The question is which biaxial strain in its plane gives CdI2 (single layer) an electron affinity of 3.68 eV, within 0.01 eV. It was answered by calculations with HSEsol in VASP. Structures were relaxed with PBEsol first, and the properties were then calculated on those fixed structures with a different method. Calculations are available only at the following settings: 0, +1, +2 and +4 %.

Starting from 0 %, the first result is 3.56 eV. The first run sat at one end of the available settings and its value came out too low. That leaves only the settings on one side, so the next run uses +1 %, which gives 3.59 eV.

From the last two runs, a linear estimate places the target at about +4.0 %. At +4 %, the closest available setting, the result is 3.68 eV. This is within the tolerance of the target, so the search stops here after three runs.